Which of 12 sheets that contain tellurium has an effective electron mass of 0.213 mₑ, within 0.010 mₑ? Candidates are calculated one at a time with r2SCAN+D3(BJ) using GPAW. Each candidate has a known minimum direct gap from previous calculations. The table shows these values.

```
candidate             form  minimum direct gap (eV)
BiTeI             3 layers                     1.19
W2TeS3        single layer                     1.74
BiSb3Te2Se4   single layer                     1.25
GaIn3Te4          3 layers                     1.00
MoTeS         single layer                     1.51
Al2TeSe       single layer                     2.54
W3MoTeS7          2 layers                     1.29
Ga3In3Te2Se4      2 layers                     1.47
Ga2TeS            2 layers                     0.84
GaSb3Te2SeS3  single layer                     0.74
InTe              2 layers                     1.51
Sb2Te3        single layer                     1.08
```

Earlier results for sheets that contain tellurium show a trend. Those with a larger minimum direct gap mostly have a larger effective electron mass. This trend guides the choice of candidates.

The first candidate is InTe. Its effective electron mass comes out as 0.325 mₑ.

The result is above the target. The next candidate should have a smaller minimum direct gap. That is BiTeI, at 1.19 eV, which gives 0.334 mₑ.

This goes against the rule of thumb. BiTeI moved the result away from the target. Factors other than the minimum direct gap play a part. Since the value exceeds the target, we choose a smaller minimum direct gap: Ga2TeS (0.84 eV), which gives 0.207 mₑ.

This crystal is the one that was searched for.